## A survey of crystals of four elements for a target density

Among 10 crystals of four elements, we seek one whose density is 9.7 g/cm³ within 0.3 g/cm³, calculating candidates one by one with PBE in VASP.

The candidates, together with their mean atomic mass, already known, are set out below.

```
candidate	structure	mean atomic mass (u)
MgZrOs2C4	P4mm	68.00
AlGaIn5N7	R3m	54.92
Zn2GeP2Cl2	C2	48.03
Sr2Zr2P3Cl3	Amm2	55.70
Hf2TaNbC4	P4/mmm	84.86
TaWSi2C4	P3m1	58.63
Cs2RbYCl6	Fm-3m	65.29
Al2Ga3BiN6	P3m1	46.35
Sc2AlBiO6	R32	42.19
TaNbCS	Imm2	79.48
```

The choice is guided by earlier results for crystals of four elements, in which the density is mostly higher where the mean atomic mass is higher.

Starting with Al2Ga3BiN6, one obtains a density of 6.1 g/cm³.

The value lies below the target, and Cs2RbYCl6, whose mean atomic mass of 65.29 u is higher, is tried next. The result is 2.8 g/cm³.

That Cs2RbYCl6 moves the result away from the target indicates that the mean atomic mass is only a partial guide. The search is continued. Being too low, the result points towards a higher mean atomic mass. The choice falls on Hf2TaNbC4 (84.86 u), which gives 11.9 g/cm³.

Joining the last two results by a straight line suggests a mean atomic mass near 80.13 u. Among those left, TaNbCS (79.48 u) is the nearest and gives 9.8 g/cm³.

This is the crystal that was sought, and the search ends after four runs.